This section looks for the share of N replaced by P that gives BN (zinc blende) a mean nearest-neighbour distance of 1.67 Å, allowing a tolerance of 0.02 Å. The calculations were carried out with r2SCAN in VASP. It should be said that runs could only be carried out at 0, 25, 50, 75 and 100 %, and no intermediate settings were considered.

The search began with a run at 100 %, giving 1.96 Å. The first run used the setting at one end of the available range, and the value it gave was too high. This meant that only the settings on one side of it were left to try, so the next run used 50 %, which gave 1.74 Å. A straight line through the last two runs reaches the target at about 34 %. The nearest available setting is 25 %, which gives 1.67 Å. Since this is within the tolerance, the search stopped at this point, having taken three runs.